We search for the pressure at which the density of TiRu (CsCl type) reaches 8.643 g/cm³ within 0.010 g/cm³, computing each run with PBE in CP2K. We restrict the calculations to the settings 0, 2, 4 and 6 GPa, since the setup admits no others.

Starting at 0 GPa, we find 8.415 g/cm³. The current value is too low. Since pressure raises the density, the search moves to 2 GPa, which gives 8.493 g/cm³. A straight line through the two latest runs points to about 5.8 GPa. The closest available setting, 6 GPa, returns 8.642 g/cm³. This is close enough to the target of 8.643 g/cm³, and the protocol ends after three runs.

The following table records each run in the sequence in which it takes place.

<table>
<tr><th>pressure (GPa)</th><th>density (g/cm³)</th></tr>
<tr><td>0</td><td>8.415</td></tr>
<tr><td>2</td><td>8.493</td></tr>
<tr><td>6</td><td>8.642</td></tr>
</table>